Candidates: 10 films that contain arsenic. Wanted: an electron affinity of 5.1 eV, tolerance 0.1 eV. The electron affinity is computed candidate by candidate with WC in SIESTA 5.4.2. Structures come from an earlier relaxation with PBEsol.

Known band gaps from earlier calculations, listed by candidate:

```
candidate	crystal structure	film	band gap (eV)
Ga5As4P(11-20)	R3m	7.9 Å	1.02
Al4GaAs2P3(11-20)	R3m	5.9 Å	0.27
BaCa2As2(100)	Cmc2_1	9.3 Å	0.62
AlAs(110)	zinc blende	18.1 Å	0.88
Ca4As2O(100)	I4/mmm	4.5 Å	1.67
InAs(110)	zinc blende	8.6 Å	0.96
AlGa4AsP4(11-20)	R3m	5.8 Å	0.32
GaAlAs2(11-20)	P3m1	8.0 Å	1.46
Ga3Sb2As(100)	Imm2	4.2 Å	1.20
GaAs(11-20)	wurtzite	8.0 Å	1.47
```

Guide for this search: among films that contain arsenic, those with a larger band gap mostly have a smaller electron affinity. This comes from earlier results.

Candidate 1 is Ca4As2O(100). The calculated electron affinity is 1.1 eV. The result is below the target. Al4GaAs2P3(11-20) has a smaller band gap (0.27 eV) and is tried next. It gives 5.1 eV. The target was 5.1 eV. This crystal meets it. No further candidates are needed.